Identifying, among films that contain indium, a crystal with a given electron affinity

The question is which of 13 films that contain indium has an electron affinity of 3.82 eV, within 0.04 eV. The electron affinity is calculated with r2SCAN in VASP 6.6.1, one candidate at a time. Before the calculations, the structures were relaxed with PBEsol. For each candidate, the band gap had already been calculated. These values are as follows.

| candidate | crystal structure | film | band gap (eV) |
|---|---|---|---|
| AlGaInSb3(010) | Cm | 19.9 Å | 0.826 |
| In2BSb3(100) | Imm2 | 4.2 Å | 1.066 |
| Ga4InP5(11-20) | R3m | 7.8 Å | 1.497 |
| GaInBiAs(11-20) | R3m | 8.8 Å | 0.828 |
| InSb(10-10) | wurtzite | 8.0 Å | 0.925 |
| InAgSe2(100) | P4/nmm | 7.9 Å | 0.178 |
| In3SbAsP(010) | Imm2 | 4.4 Å | 1.283 |
| In2PBr(100) | Pmn2_1 | 8.3 Å | 0.687 |
| InP(10-10) | wurtzite | 3.6 Å | 2.109 |
| Ga2In3As2P3(11-20) | R3m | 4.1 Å | 1.973 |
| Al5InN6(010) | C2/m | 8.9 Å | 0.591 |
| InBr(010) | Cmcm | 12.1 Å | 1.314 |
| InAlN2(11-20) | – | 8 Å, In at the surface | 1.404 |

Earlier results for films that contain indium show that those with a larger band gap mostly have a smaller electron affinity, and this trend guided the choice.

The first candidate is InBr(010), whose electron affinity comes out as 3.06 eV.

Too low a value calls for a smaller band gap, so InAgSe2(100), with 0.178 eV, follows and gives 4.66 eV.

According to a linear estimate, the target corresponds to a band gap of about 0.774 eV. The candidate closest to this among those left is AlGaInSb3(010) (0.826 eV), with a result of 3.96 eV.

Drawing a straight line through the last two points suggests a band gap of roughly 0.956 eV, and InSb(10-10), at 0.925 eV, is the closest candidate left. Its value is 3.84 eV.

Its result meets the target of 3.82 eV within the tolerance, which identifies it as the crystal sought.